Tuning the density of AuPd (R-3m) by strain along [1-100] under uniaxial stress

At which strain along [1-100] under uniaxial stress does the density of AuPd (R-3m) come to 15.49 g/cm³, within 0.01 g/cm³? We answer this with calculations using rev-vdW-DF2 in CP2K. The setup permits runs at -1.2, 0, +1.2 and +2.4 %. No intermediate or further settings enter the calculation.

We start at 0 % and obtain 15.45 g/cm³.

The current value is too low. Since stretching a crystal usually lowers its density, the search moves to -1.2 %, which gives 15.49 g/cm³.

That meets the tolerance, so no further run is needed.